The task is to find, among 11 crystals that contain silicon, a crystal whose volume per atom is 13.7 Å³, allowing a deviation of 0.2 Å³. We calculate the candidates one after another with PBE in VASP. Before we begin, we collect the known values of mean atomic mass for all candidates in a table.

| candidate | mean atomic mass (u) |
|---|---|
| TiCo2MoSi2 (P2_1/m) | 52.98 |
| TiSiSn2O8 (C2/m) | 36.78 |
| HfVCo2Si2 (Pmc2_1) | 67.24 |
| Si4GeC3 (P3m1) | 27.63 |
| AgPdSi2 (Cmcm) | 67.62 |
| Zr2SiGeO8 (Imm2) | 34.26 |
| Si5Ge4C (I-4m2) | 44.30 |
| Si5GeN8 (Pm) | 23.22 |
| Ni3PtSi4 (Pm) | 60.44 |
| SnSiO4 (Pmmm) | 35.13 |
| HfNi2Si2 (I4/mmm) | 70.41 |

For crystals that contain silicon, earlier results suggest a simple rule: where the mean atomic mass is higher, the volume per atom is mostly larger as well. We let this rule guide the search.

1. A first calculation is made for SnSiO4. The result is 10.4 Å³.
2. The result lies below the target. We therefore turn to Ni3PtSi4, which has a higher mean atomic mass of 60.44 u, and obtain 13.0 Å³.
3. The last two results define a straight line, which reaches the target at a mean atomic mass of approximately 67.25 u. The remaining candidate nearest to this is HfVCo2Si2, with 67.24 u, and it gives 13.3 Å³.
4. The result falls short of the target. Following the rule of thumb, we move to a higher mean atomic mass and calculate HfNi2Si2, whose mean atomic mass is 70.41 u. The result is 13.6 Å³.

This crystal meets the target within the tolerance, which concludes the search.